The question is which of 11 crystals that contain lead has a bulk modulus within 1 GPa of 58 GPa. Calculations with PET-OMAD-S in UPET are made for one candidate after another. Earlier calculations provide the volume per atom of the candidates. The following table summarises them.

```
candidate           volume per atom (Å³)
Cd2Pb2TeSe2S (Pm)                   26.0
Li4Au2SnPb (R3m)                    17.3
Ge3PbSe4 (Pm-3m)                    23.6
Si3Ge2Sn2Pb (Fmm2)                  26.2
Ge3Pb5C2 (I-4m2)                    25.7
AgPb3 (Cu3Au type)                  26.8
Si3Pb (Fmm2)                        25.6
HgPbTe2 (R-3m)                      30.0
SnPb4Te5 (I4/mmm)                   33.0
SiSnPb (Cm)                         31.1
SrPb3Te4 (Pm-3m)                    34.2
```

For crystals that contain lead, earlier results link volume per atom and bulk modulus. Those with a larger volume per atom mostly have a lower bulk modulus. This relation guides the choice.

The first candidate, SrPb3Te4, gives 35 GPa.

Since the result is too low, Ge3PbSe4 is chosen next for its smaller volume per atom of 23.6 Å³. It yields 62 GPa.

A straight line through the last two results puts the target at a volume per atom of about 25.2 Å³. Of the crystals left, Si3Pb comes nearest (25.6 Å³) and gives 59 GPa.

The result meets the target of 58 GPa within the tolerance. This crystal is the one sought, and the search ends after three runs.